Starting from 13 crystals of three elements, candidates were calculated one by one with PBE in CP2K 2026.2 to find one with an elastic constant C13 of 42 GPa, within 7 GPa. Earlier calculations had already given the volume per atom for every candidate, as shown in the following table.

```
candidate  structure  volume per atom (Å³)
Li6BiSb         R-3m                  18.4
HfNbN2        P4/mmm                  11.3
SiPbC2        P6_3mc                  14.3
GaInN2         P-4m2                  14.0
Sn2SeS          R-3m                  26.7
CoIrSi2       P4/mmm                  12.1
TaCo2Ir       P4/mmm                  13.1
ZrCdN2          R-3m                  13.3
Li5BrCl4        R-3m                  18.0
Ga2InN3        I-4m2                  13.3
Sr2AsH        P4/mmm                  27.1
Ba3Sc2S6      I4/mmm                  28.4
GaIn2Sb3        P3m1                  34.7
```

Earlier results for crystals of three elements showed that those with a larger volume per atom mostly had a lower elastic constant C13. This guided the choice of candidates.

First, GaIn2Sb3 was calculated, giving 21 GPa. The value fell short of the target, so the search moved to a smaller volume per atom, taking Ba3Sc2S6 (28.4 Å³). It gave 24 GPa. Being too low, this pointed to a crystal with a smaller volume per atom. The choice was Sn2SeS, with 26.7 Å³, and it gave 37 GPa. The target of 42 GPa was met by Sn2SeS, at 37 GPa, after three runs.